Calculations with PBEsol in VASP 6.6.1 are used to determine the pressure at which Al2B2SbN3 (Amm2) attains a lattice parameter c of 10.049 Å, to within 0.030 Å. It should be kept in mind that the available settings are restricted to 0, 2, 4, 6 and 8 GPa, and no calculation can be performed between or beyond them.

The search opens with a run at 0 GPa, which gives 10.139 Å. It is known that pressure usually shortens the lattice parameters. With the current value too high, this fixes the side on which the search must continue, and the run with 2 GPa returned 10.000 Å. With 0 GPa and 2 GPa adjacent among the available settings and their results lying on opposite sides of 10.049 Å, no setting remains that could satisfy the tolerance. The nearest result, 10.000 Å, comes from 2 GPa. A linear estimate between the two suggests that the target would be met at about 1.3 GPa.